Goal: one of 10 crystals that contain silicon with a lattice thermal conductivity at 300 K of 58 W/(m K), within 1 W/(m K). Candidates are calculated singly with PET-OMAD-S in UPET 0.3.1. From earlier calculations I already have the Debye temperature for every candidate:

<table>
<tr><th>candidate</th><th>elastic Debye temperature (K)</th></tr>
<tr><td>Si9Sn (I-4)</td><td>465.95</td></tr>
<tr><td>Si4GeSn (I-4m2)</td><td>371.30</td></tr>
<tr><td>Si3Ge (R3m)</td><td>470.11</td></tr>
<tr><td>Si9C (I-4)</td><td>648.62</td></tr>
<tr><td>Si9Ge (I-4)</td><td>523.25</td></tr>
<tr><td>SiS2 (I-42d)</td><td>298.40</td></tr>
<tr><td>Si7Sn (Amm2)</td><td>440.07</td></tr>
<tr><td>Si7Ge5 (P3m1)</td><td>423.36</td></tr>
<tr><td>Si5GeSn2 (Cmm2)</td><td>338.80</td></tr>
<tr><td>Si7Ge (Amm2)</td><td>512.19</td></tr>
</table>

The choice follows what earlier results show for crystals that contain silicon, namely that the lattice thermal conductivity at 300 K tends to rise with the Debye temperature. First I calculate Si9Sn and get 23 W/(m K). The result is below the target. Next is Si9C, with a higher Debye temperature of 648.62 K, which gives 58 W/(m K). That matches the target of 58 W/(m K) within the tolerance, and I stop after two runs.